## Screening crystals that contain strontium by effective electron mass

Which of 9 crystals that contain strontium has an effective electron mass of 0.34 mₑ, within 0.01 mₑ? The effective electron mass is calculated one candidate at a time with PBE in FLEUR. The geometries used here come from a prior PBEsol relaxation. The table below lists the band gap of each candidate from earlier calculations.

| candidate | structure | band gap (eV) |
|---|---|---|
| SrSn2PbO6 | P4/mmm | 1.480 |
| Sr2ZnN2 | I4/mmm | 0.861 |
| BaSrZrSnO6 | Pmmm | 3.603 |
| CsSrI3 | cubic perovskite | 3.726 |
| SrMgSe2 | R-3m | 2.278 |
| CsSr2AsCl2 | P-6m2 | 0.556 |
| Ba3SrTe4 | Pm-3m | 1.570 |
| SrIn2P2 | P6_3/mmc | 0.393 |
| BaSrZrPbO6 | F-43m | 2.522 |

Earlier results for crystals that contain strontium show that those with a larger band gap mostly have a larger effective electron mass. This guides the choice. First candidate: CsSr2AsCl2. Result: 0.29 mₑ. The value is below the target, so we pick a larger band gap. Sr2ZnN2 has 0.861 eV and gives 0.34 mₑ. This meets the target of 0.34 mₑ. The search ends here.